Ga3In2As2P3 (Cm): finding the biaxial strain in the (100) plane that gives the wanted band gap

For Ga3In2As2P3 (Cm), which biaxial strain in the (100) plane gives a band gap of 0.561 eV? A result within 0.005 eV counts. We find out with PBE in VASP. Keep the available settings in mind. They are -2.25, -1.5, -0.75 and 0 %, and nothing in between.

The first try is at -1.5 %, and it gives 0.538 eV. The result is too low. To see which way to go, we need a second run. At -0.75 % we get 0.504 eV. Draw a straight line through the last two results. It hits the target near -2.01 %. We run at -2.25 %, the closest setting we have, and get 0.564 eV. At -2.25 %, the value is 0.564 eV. That meets the target of 0.561 eV. It took three runs.